# Target electron affinity in films with (100) faces that contain sulfur

The question is which of 10 films with (100) faces that contain sulfur reaches an electron affinity of 4.02 eV, with a tolerance of 0.07 eV. Candidates are calculated individually with PBE in Quantum ESPRESSO.

Earlier calculations provide the band gap of all candidates. They are collected in the table below.

```
candidate,crystal structure,film,band gap (eV)
Al2SeS(100),Pmn2_1,7.5 Å,1.284
Pb3SeS2(100),C2/m,12.9 Å,1.036
Zn5Se3S2(100),I-4m2,6.0 Å,1.972
Pb5SeS4(100),C2/m,6.2 Å,0.732
BaS2(100),Cmmm,8.6 Å,0.975
Si3S2O4(100),–,"8 Å, S at the surface",4.504
Zn5TeS4(100),I-4m2,7.9 Å,1.372
Pb6SeS5(100),C2/m,6.4 Å,0.000
CdHg4S5(100),I-4m2,8.5 Å,0.833
Cd3Se2S(100),Imm2,4.3 Å,1.933
```

The candidates are films with (100) faces that contain sulfur. For such films with (100) faces that contain sulfur, earlier results link a larger band gap with a smaller electron affinity in most cases. The choice relies on this link. The search starts with Si3S2O4(100), which gives 2.12 eV. Since the value is below the target, a crystal with a smaller band gap is chosen next. This is Cd3Se2S(100) (1.933 eV), which gives 3.90 eV. The result is too low, so the next candidate has a smaller band gap: Al2SeS(100), at 1.284 eV. It gives 3.98 eV. The result matches the target of 4.02 eV within the tolerance, so this crystal is the one sought.